The target is an effective electron mass of 0.319 mₑ, within 0.030 mₑ. The candidates are 15 crystals that contain arsenic. Each run uses PBE in VASP 6.6.1 on one candidate.

The table shows the band gap for each candidate. These values were obtained in earlier calculations.

| candidate | structure | band gap (eV) |
|---|---|---|
| Al4BiAs3O12 | R3m | 3.4 |
| ZrAsPS6 | Pm | 1.2 |
| AlGa3In2As5P | P1 | 0.3 |
| Li2Pd4BiAsO8 | P4mm | 0.5 |
| Al4GaSb2As3 | R3m | 0.3 |
| Ga4As3P | R3m | 0.4 |
| Na4TaSbAs4 | I222 | 1.3 |
| NbAsO5 | Cc | 2.0 |
| AlGa3In2AsP5 | P1 | 1.1 |
| Al5In3As2P6 | C2 | 1.6 |
| Cs3KAg2As2 | Pm | 0.9 |
| B4SbAs2P | Pmm2 | 0.7 |
| BiSbAs2O10 | P-1 | 1.1 |
| B3As3N8 | Pm | 0.9 |
| Al8In2Sb2As3P5 | Cm | 0.5 |

Within crystals that contain arsenic, the effective electron mass is mostly larger where the band gap is larger. This rule from earlier results directs the search. The search starts with Na4TaSbAs4. The result is 0.666 mₑ. The value is above the target. The next candidate should have a smaller band gap. AlGa3In2As5P has 0.3 eV, and it gives 0.024 mₑ. This is below the target. The next crystal is ZrAsPS6, whose band gap of 1.2 eV is larger. It gives 0.756 mₑ. A linear estimate from the last two results gives a band gap of about 0.7 eV. The closest remaining candidate is B4SbAs2P, with 0.7 eV. Its result is 0.302 mₑ. This value is close enough to the target. No further crystal is checked.